Which of these 13 crystals of space group Pm has an effective hole mass of 1.5 mₑ, within 0.1 mₑ? We calculate the effective hole mass one candidate at a time, using r2SCAN in VASP 6.6.1.

Earlier runs already give the band gap for all candidates. See the table.

```
candidate	band gap (eV)
MgCd3S4	2.077
Zn4SeS3	2.397
Cd5Te3SeS	0.666
La3Y3Nb2O14	3.396
ZrSi2GeO8	2.047
CuAg3Sb4S8	1.075
ZnCd4HgTe6	0.848
Al2GaIn2B3P8	0.682
Si5SnC6	1.221
MgZn3Cd4Te5Se3	1.153
Hf2SiPbO8	1.951
Al3Ga2InP6	1.763
Zn6WMoN8	2.531
```

For crystals of space group Pm, earlier results show a trend: those with a larger band gap mostly have a larger effective hole mass. The search uses this.

The first run is on Al3Ga2InP6. It gives 0.3 mₑ. Below target. Next candidate: La3Y3Nb2O14, whose band gap is larger at 3.396 eV. Result: 2.0 mₑ. Too high, so we look for a smaller band gap. Zn6WMoN8 has 2.531 eV. It gives 1.4 mₑ. The target was 1.5 mₑ. This crystal meets it, so the search stops.